# Maximum gap near the Fermi level among tellurium-doped crystals

The question addressed here is which of 11 tellurium-doped crystals has a maximum gap near the Fermi level of 2.234 eV, within 0.090 eV. The maximum gap near the Fermi level is calculated for one candidate at a time with HSE06 in the unnamed code. The table below lists the distance to the site's neighbours of every candidate, taken from earlier calculations.

```
candidate	crystal structure	defect	mean distance to neighbours (Å)
CdS	wurtzite	Te-doped, cell of 48 atoms	2.845
Ga4CdSb4Se	R3m	Te-doped, cell of 30 atoms	2.767
Mg2ZnSe2S	Cmc2_1	Te-doped, cell of 48 atoms	2.716
Cd5S4O	I-4m2	Te-doped, cell of 30 atoms	2.762
ZnS	P6_3mc	Te-doped, cell of 48 atoms	2.557
GeSe2	I-42d	Te-doped, cell of 48 atoms	2.561
ZnIn2SnAs4	I-42m	Te-doped, cell of 32 atoms	2.841
SbS2	–	Te-doped, sheet, cell of 30 atoms	2.748
SiC	P3m1	Te-doped, cell of 40 atoms	2.112
MgPSe3	–	Te-doped, sheet, cell of 40 atoms	2.411
Cu2ZnSnSe4	I-4	Te-doped, cell of 32 atoms	2.714
```

In tellurium-doped crystals, a larger distance to the site's neighbours has usually been associated with a smaller maximum gap near the Fermi level. This observation, limited to tellurium-doped crystals, guides the order in which candidates are examined.

Starting with Te-doped Mg2ZnSe2S, the calculated maximum gap near the Fermi level amounts to 3.399 eV. As the result is too high, Te-doped CdS is chosen next, its distance to the site's neighbours of 2.845 Å being larger. It produces 1.310 eV. A linear estimate from the last two results puts the target near a distance to the site's neighbours of 2.788 Å. Of the candidates still available, Te-doped Ga4CdSb4Se, at 2.767 Å, is closest, and its calculation yields 0.579 eV. The calculation for Te-doped Ga4CdSb4Se departs from the target rather than approaching it. This indicates that other factors besides the distance to the site's neighbours play a part. The search goes on. As the result is too low, Te-doped SbS2 is chosen next, its distance to the site's neighbours of 2.748 Å being smaller. It produces 2.202 eV. Accordingly, this is the crystal sought, and no further candidates need to be examined.